Of 11 crystals that contain molybdenum, one was sought with a mean nearest-neighbour distance of 2.51 Å, within 0.03 Å. The mean nearest-neighbour distance was calculated candidate by candidate, using PBE in Quantum ESPRESSO. Before the runs, the mean atomic mass of all candidates was available, as follows.

| candidate | structure | mean atomic mass (u) |
|---|---|---|
| AlRu2Mo | P4/mmm | 81.27 |
| Nb2WMoO8 | Cmm2 | 49.47 |
| Hf2MoCN2 | Imm2 | 82.16 |
| TiTaMo10 | I4/mmm | 99.03 |
| MoGe2 | I4/mmm | 80.40 |
| MoAs2 | C2/m | 81.93 |
| IrMoO6 | P4/mmm | 48.02 |
| TaMoCN | Pmm2 | 75.73 |
| NiPd2MoGe2 | P-4m2 | 85.46 |
| HfNb2MoN4 | Cm | 64.53 |
| W5Mo2 | Fmmm | 158.73 |

Previous results for crystals that contain molybdenum had shown that the mean nearest-neighbour distance was mostly larger where the mean atomic mass was higher. This was used to pick candidates.

1. The first crystal calculated was Hf2MoCN2, with a result of 2.21 Å.
2. Since the value was too low, the next candidate needed a higher mean atomic mass. TiTaMo10, at 99.03 u, was run and gave 2.73 Å.
3. The last two results, joined by a straight line, placed the target near a mean atomic mass of 91.89 u. The nearest candidate left, NiPd2MoGe2 at 85.46 u, was run next and gave 2.51 Å.

Its result lay within the tolerance, so this was the crystal looked for. The search ended after three runs.